Among 10 crystals of space group P-62m, the one with a longitudinal speed of sound of 6.0 km/s, within 0.1 km/s, was sought by calculating one candidate after another with PBEsol in the unnamed code. For every candidate, the table below gives the mean atomic mass, which was known beforehand.

<table>
<tr><th>candidate</th><th>mean atomic mass (u)</th></tr>
<tr><td>ZrHfSn</td><td>129</td></tr>
<tr><td>TaMoSi</td><td>102</td></tr>
<tr><td>Sc3Al3Ga2Ir</td><td>61</td></tr>
<tr><td>TiVGe</td><td>57</td></tr>
<tr><td>Ca3Ag3AsP2</td><td>65</td></tr>
<tr><td>TiNbGe</td><td>71</td></tr>
<tr><td>Zr3Al3PdIr2</td><td>94</td></tr>
<tr><td>HfMoSi</td><td>101</td></tr>
<tr><td>TiTaGe</td><td>100</td></tr>
<tr><td>YAgSn</td><td>105</td></tr>
</table>

For crystals of space group P-62m, previous results indicate that the longitudinal speed of sound is mostly lower when the mean atomic mass is higher, and the search made use of this.

1. The first calculation, for YAgSn, gives a longitudinal speed of sound of 4.3 km/s.
2. As the result falls short of the target, TiVGe, with a lower mean atomic mass of 57 u, is calculated next and gives 6.2 km/s.
3. Drawing a straight line through the last two points gives a mean atomic mass of roughly 62 u for the target, and the nearest remaining candidate, Sc3Al3Ga2Ir (61 u), yields 6.0 km/s.

This is the crystal the search was looking for, so no further candidates were examined.